We are given 17 crystals of four elements. We look for one whose volume per atom equals 28.0 Å³ to within 1.0 Å³. Each candidate is calculated separately with PBE in GPAW 26.7.0. For all candidates, the mean atomic mass is known in advance. The values are as follows.

```
candidate   structure  mean atomic mass (u)
Zr2TiSiO8         I-4                 32.20
Sn3PO4F3           R3                 46.19
Li2Al2Se3S         Pm                 42.10
ScAlGaN3         P3m1                 30.61
NaSnBr2Cl      P4/mmm                 67.39
LaMgAlAu        F-43m                 96.79
Cd2Hg2SeS3       Amm2                100.14
Al2CuGeC         P3m1                 40.43
ZrHfTi2O8        C222                 41.12
AlGaBP3          P3m1                 33.41
CsPbBrCl2      P4/mmm                 98.18
Ga6BiSbAs4     Pmn2_1                 87.40
Cd2HgTe2Se       P3m1                126.60
NaIn2TlC2       P-6m2                 80.17
MgZnGeSe4        C2/m                 68.31
Zn2CdSe2S          Cm                 72.20
Sr2GaIn2Pb       P3m1                113.63
```

Among crystals of four elements, a higher mean atomic mass mostly goes with a larger volume per atom. This is known from earlier results. It helps us choose the next candidate.

A first calculation for AlGaBP3 yields a volume per atom of 18.0 Å³.

The last result lies below the target. We pick MgZnGeSe4, since its mean atomic mass of 68.31 u is higher. Its result is 24.4 Å³.

From the last two points, a straight line predicts a mean atomic mass of roughly 87.94 u. The nearest remaining crystal is Ga6BiSbAs4, with 87.40 u. It yields 26.4 Å³.

A linear estimate from the last two results suggests a mean atomic mass of about 102.67 u. Among those left, Cd2Hg2SeS3 is nearest, at 100.14 u. Its result is 27.4 Å³.

This lies within the tolerance. The search therefore stops at this crystal.